For SiGe6Sn (R3m), the biaxial strain in the (11-20) plane is varied until the mean nearest-neighbour distance equals 2.4703 Å within 0.0020 Å. All runs use PBEsol in VASP 6.6.1. Runs can be performed at the following settings only: -1, 0, +1 and +2 %.

The search begins at 0 %, which gives 2.4557 Å. So far the result is too low. It is known that stretching a crystal usually moves its atoms apart. The next setting was therefore +2 %, which gave 2.4849 Å.

A straight line through the two latest results meets the target at about +1.0 %. The setting +1 % is taken as nearest and gives 2.4703 Å. This is within the tolerance of the target, and the search ends.